My question here is which of 12 crystals of space group P2/m reaches an effective electron mass of 0.31 mₑ, with a tolerance of 0.01 mₑ. I answered it by calculating candidates one after another with PBEsol in GPAW. From earlier calculations, the minimum direct gap of each candidate is already known. I list these values in the following table.

| candidate | minimum direct gap (eV) |
|---|---|
| NaMgHCl2 | 4.373 |
| YAl2InN4 | 1.542 |
| Hf3GeO8 | 2.429 |
| Mg6SO5 | 1.931 |
| SrCaMg4Bi4 | 0.557 |
| NaMgHBr2 | 3.828 |
| LiMgHBr2 | 4.008 |
| HfGe3O8 | 1.423 |
| YScIn2N4 | 2.134 |
| Mg4HfSnO8 | 3.543 |
| TiGe3O8 | 1.279 |
| NaLaMg4P4 | 0.916 |

In earlier results for crystals of space group P2/m, the minimum direct gap and the effective electron mass have mostly risen together, a larger minimum direct gap going with a larger effective electron mass. I follow this trend in picking the next candidate.

1. A first calculation, for LiMgHBr2, gives 0.52 mₑ.
2. The result is above the target. Moving to a smaller minimum direct gap, I took Mg6SO5, at 1.931 eV, which gives 0.31 mₑ.

The search is over: this is the crystal that meets the target of 0.31 mₑ.